We search 9 crystals of the NiAs type that contain sulfur for a volume per atom of 20.5 Å³, within 0.5 Å³, calculating one candidate at a time with rev-vdW-DF2 in VASP. The following list gives the known mean atomic mass for all candidates.

| candidate | mean atomic mass (u) |
|---|---|
| GeS | 52.3 |
| PbS | 119.6 |
| BeS | 20.5 |
| CdS | 72.2 |
| FeS | 44.0 |
| ScS | 38.5 |
| BS | 21.4 |
| AsS | 53.5 |
| SnS | 75.4 |

Within crystals of the NiAs type that contain sulfur, those with a higher mean atomic mass have in earlier results mostly shown a larger volume per atom, so the mean atomic mass serves as a guide when choosing among the candidates.

The first candidate is AsS, whose volume per atom comes out at 18.8 Å³.

The result is too low, so we pick CdS, which has a higher mean atomic mass of 72.2 u. Its calculation gives 20.7 Å³.

The search is thus finished after two runs, since this crystal is the one we set out to find.